## Which biaxial strain in the (0001) plane gives Ga4TeSe2S (R3m) the wanted strain normal to the plane

Problem: at which biaxial strain in the (0001) plane does the strain normal to the plane of Ga4TeSe2S (R3m) reach 0.791 %, within 0.200 %? I answer this with PBE+D3(BJ) calculations in VASP. The settings available to me are -2.4, -1.2, +1.2 and +2.4 %, and nothing in between.

I start at +1.2 %, which gives -0.841 %. With the value too low, I use the fact that a crystal that is stretched in a plane usually gets thinner across it and pick -1.2 % next. This gives 0.814 %. The result lies within the tolerance, and I end the search. If I interpolate between the runs, the value 0.791 % falls at about -1.17 %.